## Notes on biaxial strain in the (001) plane and the target volume per atom of Ba2MnRuBi4 (I-4m2)

Question: at which biaxial strain in the (001) plane does the volume per atom of Ba2MnRuBi4 (I-4m2) reach 31.82 Å³, within 0.02 Å³? Calculations with MACE-MPA-0 in MACE are used to find out. Runs can be done only at 0, +0.5, +1 and +1.5 %.

Beginning with +1.5 %, the value comes out at 32.16 Å³. Stretching a crystal usually gives it more volume. With the value too high, that points to +1 % as the next setting. Result: 32.05 Å³. Drawing a straight line through the two latest results points to roughly -0.05 %. At 0 %, the nearest setting, the value is 31.82 Å³. This meets the target of 31.82 Å³. Search ends.

Each run from the steps above appears here in sequence.

| strain (%) | volume per atom (Å³) |
|---|---|
| 1.5 | 32.16 |
| 1 | 32.05 |
| 0 | 31.82 |